Task: among 12 crystals of space group F-43m that contain oxygen, find one whose Young's modulus is 202.6 GPa, within 7.0 GPa. The Young's modulus comes from SevenNet-0 calculations in SevenNet, done one at a time.

The formation energy of each candidate is known from earlier calculations:

```
candidate   formation energy (eV/atom)
SiCO4                          −1.7385
ZnIn4CdO8                      −1.5099
ZnIn4HgO8                      −1.3807
BaSrHfTiO6                     −3.2750
HfSiO4                         −3.1216
BaSrTiNbO6                     −2.9801
CaMgRh4O8                      −1.3206
Sc4ZnCdO8                      −2.9012
BaNaHfNbO6                     −2.9246
SrLaTiAlO6                     −3.2463
ZnGa4CdO8                      −1.7262
SnSiO4                         −2.0390
```

Among crystals of space group F-43m that contain oxygen, a higher formation energy mostly goes with a lower Young's modulus, according to earlier results. The search uses this as a guide.

For a start, ZnGa4CdO8 is taken. Its Young's modulus is 146.1 GPa. The value lies below the target, so the next candidate needs a lower formation energy. SnSiO4, with −2.0390 eV/atom, gives 66.1 GPa. The rule of thumb fails for SnSiO4, whose result moved away from the target. The formation energy is only part of the picture. The search goes on. Since the value is too low, BaSrHfTiO6 is chosen next for its lower formation energy, −3.2750 eV/atom. It gives 238.2 GPa. Joining the last two results by a straight line suggests a formation energy of about −3.0193 eV/atom. BaSrTiNbO6, at −2.9801 eV/atom, is the nearest remaining candidate and gives 205.5 GPa. This crystal is the one that was looked for, and the search ends after four runs.